Finding the biaxial strain in the (001) plane that gives La2CuO4 (Cmce) a chosen mean nearest-neighbour distance

Calculations with r2SCAN in VASP determine the biaxial strain in the (001) plane that brings the mean nearest-neighbour distance of La2CuO4 (Cmce) to 2.1432 Å within 0.0009 Å. Calculations can be run at -1, 0, +1 and +2 % and at no other settings.

First run at 0 % gives 2.1490 Å.
As stretching a crystal usually moves its atoms apart, a value that is too high points to -1 %. That run gives 2.1434 Å.
That matches 2.1432 Å within tolerance, and the search stops here, after two runs.